Calculations at the HSE06 level in VASP are used here to find, one by one, which of 12 films with (100) faces has an ionisation energy of 5.3 eV, within 0.1 eV. Relaxation of the structures had been done with PBEsol before this step. Listed here is band gap for the candidates, as found in earlier calculations.

```
candidate,crystal structure,film,band gap (eV)
Al3AsP2(100),Imm2,3.9 Å,2.976
LiMgAs(100),P4/nmm,11.8 Å,0.236
YAgTe2(100),P-42_1m,6.9 Å,2.039
BaIF(100),P4/nmm,11.5 Å,4.507
CuAgS(100),Cmcm,7.8 Å,2.517
AgIO4(100),I-42m,7.8 Å,1.491
Al5SbAs4(100),I-4m2,6.1 Å,0.392
In3Sb2As(100),I-4m2,9.1 Å,1.256
HfO2(100),–,"7 Å, O at the surface",5.251
Mg5Zn10Te9Se6(100),–,"11 Å, Se at the surface",2.479
YVO4(100),I4_1/amd,10.7 Å,4.300
Al4GaAs5(100),I-4,13.5 Å,1.093
```

The choice of candidates draws on earlier results for films with (100) faces, in which those with a larger band gap mostly show a higher ionisation energy.

For the first candidate, AgIO4(100), the ionisation energy comes out at 7.4 eV.

Since the result is above the target, LiMgAs(100) is chosen next for its smaller band gap of 0.236 eV. Its result is 3.8 eV.

Next, Al4GaAs5(100) is chosen, since its band gap of 1.093 eV lies nearest to the 0.759 eV given by a straight line through the last two results. It gives 5.3 eV.

Being within the tolerance, this crystal concludes the search.